The task is to find the biaxial strain in the (001) plane at which Zn2SeS (P-4m2) has a density of 4.64 g/cm³, to within 0.01 g/cm³. The calculations use Stillinger-Weber in LAMMPS 22 Jul 2025. Only the following settings are available for runs: 0, +0.75, +1.5 and +2.25 %.

A first calculation at +2.25 % yields 4.58 g/cm³. The value so far is too low. Since stretching a crystal usually lowers its density, the next setting should be +1.5 %. The run at +1.5 % gives 4.61 g/cm³.

Drawing a straight line through the last two results, we expect the target near +0.75 %. We run at +0.75 %, the closest setting available, and obtain 4.64 g/cm³. Since this is within the tolerance, the search is finished after three runs.